Which of 9 crystals of space group Cm reaches a minimum direct gap of 0.514 eV, within 0.100 eV? Each candidate is calculated in turn with LDA in VASP 6.6.1. The crystal structures had been relaxed beforehand with r2SCAN.

Each candidate's mean atomic mass, known beforehand, is given below.

| candidate | mean atomic mass (u) |
|---|---|
| WSnO5 | 55 |
| InAlN2 | 42 |
| Al2SiGeO7 | 24 |
| YGaIn4N6 | 58 |
| Y2HfGeO7 | 49 |
| Zr2HfTiO8 | 45 |
| AlGa2InO6 | 38 |
| Ge3Sb2Te3S3 | 85 |
| HfTiO4 | 48 |

The choice is guided by earlier results for crystals of space group Cm, in which the minimum direct gap is mostly smaller where the mean atomic mass is higher.

The first candidate is Al2SiGeO7, with a minimum direct gap of 3.777 eV. Since the result is too high, Ge3Sb2Te3S3 is taken next, with its higher mean atomic mass of 85 u. It gives 0.564 eV. This crystal matches the target, and the search ends here.